LaY (P3m1): lattice parameter c against share of La replaced by K

Aim: find the share of La replaced by K at which LaY (P3m1) has a lattice parameter c of 11.881 Å (tolerance 0.007 Å). Method: r2SCAN, run in the unnamed code. Calculations are limited to the settings 0, 4.17, 7.14 and 12.5 %.

Starting at 12.5 % gives 12.028 Å. An end setting was used first and its value is too high. Only one side is left to search, and 7.14 % comes next, with 12.017 Å. Still short of the target after the last step, so further in the same direction, to 0 %. Result: 11.880 Å. Inside the tolerance, so search finished. Total: three runs.